This section describes a search among 13 crystals that contain copper for an effective electron mass of 0.82 mₑ, within a tolerance of 0.06 mₑ. Each candidate was calculated in turn with PBEsol as implemented in SIESTA 5.4.2. The table below gives the band gap for each candidate, as obtained in earlier calculations.

```
candidate	structure	band gap (eV)
VCu3S4	P-43m	1.058
Al3CuAs2Se2	P-4m2	0.971
Cu2SeC2SN2	Pm	2.117
Cs2TiCu2Se4	P4_2/mcm	1.393
Ga2CuAgO4	P-6m2	0.395
YCuSO	R3m	1.195
Na2Cu2TeSe	P4mm	0.317
Cs2InCuCl6	P-3m1	1.101
ZnCu2SiSe3S	P1	0.985
Mg2GaCuSe4	I-42m	0.983
Cu4IBr3	P-43m	1.003
Lu3CuTe2S3	P-62m	1.359
CuP2	P2_1/c	0.816
```

In earlier results for crystals that contain copper, the band gap and the effective electron mass mostly rise together, so that a larger band gap goes with a larger effective electron mass. We use this to pick candidates.

For the first candidate, Cu4IBr3, the calculation yields an effective electron mass of 0.17 mₑ.

The result falls short of the target, which points to a crystal with a larger band gap. For Cs2TiCu2Se4, with 1.393 eV, the value is 0.85 mₑ.

This crystal is the one we were looking for, and the search ends here.